This section describes a search among 11 crystals that contain magnesium for a band gap of 3.48 eV, allowing 0.20 eV. Candidates are calculated one at a time with HSE06@PBE in GPAW. Before these calculations, the structures were relaxed with a different method, PBEsol.

For every candidate we already know the mean atomic mass, as given in the following table.

| candidate | structure | mean atomic mass (u) |
|---|---|---|
| Mg4SbNCl2 | I-4m2 | 37.99 |
| MgCdTe2 | R3m | 97.98 |
| Mg5ZnO6 | C2/m | 23.57 |
| Ca3MgS4 | Pm-3m | 34.10 |
| Mg2Zn2OF6 | Pmmn | 28.12 |
| Mg5Cd3S8 | P222 | 44.70 |
| MgBeSe2 | P3m1 | 47.81 |
| Mg4Ta2O9 | P-3 | 40.21 |
| Mg2BeB2O6 | Pnn2 | 15.93 |
| Mg2InTlI8 | Cmmm | 115.25 |
| MgCdTe2 | P3m1 | 97.98 |

Among crystals that contain magnesium, a higher mean atomic mass mostly goes with a smaller band gap, as earlier results show. This tells us which candidates to try first. Our first calculation is for Mg5ZnO6, and the result is 5.50 eV. Too high. Following the rule of thumb, we move to a higher mean atomic mass and calculate MgBeSe2 (47.81 u), which gives 3.62 eV. This is close enough to the target of 3.48 eV, so this is the crystal we set out to find.